# Finding a crystal with a chosen minimum direct gap among crystals that contain aluminium

Among 15 crystals that contain aluminium, we look for a minimum direct gap of 2.721 eV. Anything within 0.100 eV will do. The minimum direct gap comes from r2SCAN+rVV10 calculations in VASP 6.6.1, done for one candidate after another. The crystal structures were relaxed beforehand, with rev-vdW-DF2.

The mean atomic mass needs no new calculation. Here are the known values for all candidates.

\begin{tabular}{lrr}
\hline
candidate & structure & mean atomic mass (u) \\
\hline
AlGaBN3 & Cmcm & 24.9 \\
AlB3P2N2 & P3m1 & 18.7 \\
Al2GaBN4 & Pmm2 & 23.8 \\
Sc3AlB2N6 & Amm2 & 22.3 \\
YAlBN3 & Cmcm & 28.1 \\
AlBN2 & C2/m & 16.5 \\
AlB3As2N2 & Pmm2 & 29.7 \\
MgAl2H8 & P-3m1 & 7.8 \\
AlB2As3 & Cmcm & 45.6 \\
AlIn3B2N6 & Amm2 & 39.8 \\
AlGe2SbS5 & P3m1 & 50.5 \\
Al2B3N5 & Fmm2 & 15.6 \\
AlBN2 & P-3m1 & 16.5 \\
ScAlB2N4 & P3m1 & 18.7 \\
AlB5As6 & Pm & 44.2 \\
\hline
\end{tabular}

We can use a trend seen in crystals that contain aluminium. Those with a higher mean atomic mass mostly have a smaller minimum direct gap.

First up: Al2B3N5. We get a minimum direct gap of 3.786 eV. Since the value exceeds the target, the next candidate should have a higher mean atomic mass. This is AlGaBN3, at 24.9 u, which yields 2.762 eV. That is our crystal. In total we made two runs.